Target density: 11.6 g/cm³, within 0.2 g/cm³. Candidates: 15 crystals that contain arsenic. Calculated one by one, SevenNet-0, SevenNet.

Mean atomic mass for all candidates, known beforehand:

```
candidate      structure  mean atomic mass (u)
Li2Pt4BiAsO8        P4mm                 75.38
CdGeAsN             P3m1                 68.49
Al2Ga2AsP3          Fmm2                 45.16
Mg4CuAs3           P-6m2                 48.19
Ta2AsP                Cm                116.95
In4SbAs2P           Amm2                 95.23
GaAs           rock salt                 72.32
LaMnCuIr2As12        P-1                 90.64
Os2As2O7           Fd-3m                 58.39
Ga4As3P             Amm2                 66.83
CoPtAsI             P3m1                113.96
AlGa3As2N2            Cm                 51.75
Al3GaAs2P2            Pm                 45.31
Mg2Ge2As3P            C2                 56.20
Ga3SbAs2              Cm                 80.13
```

Earlier results on crystals that contain arsenic: mean atomic mass and density mostly rise together. A higher mean atomic mass usually means a higher density. This guides which candidate to try.

1. Ga4As3P first. Result: 4.8 g/cm³.
2. Too low a result points to a higher mean atomic mass, and CoPtAsI, at 113.96 u, is calculated next, yielding 9.6 g/cm³.
3. Under target, so higher mean atomic mass next. Candidate Ta2AsP, mean atomic mass 116.95 u. Result: 11.5 g/cm³.

This is the one. We stop here.